The aim here is to find the biaxial strain in the (0001) plane that gives CaLiGa (P-6m2) a mean nearest-neighbour distance of 2.8924 Å, within 0.0030 Å. All runs use r2SCAN, in VASP. The available runs are limited to -2.4, -1.6, -0.8 and 0 %.

The first setting is 0 %. It gives 2.9297 Å. So far the value is too high. It is known that stretching a crystal usually moves its atoms apart. The search therefore moves to -1.6 %, which gives 2.8926 Å. This is within the tolerance. The search ends here.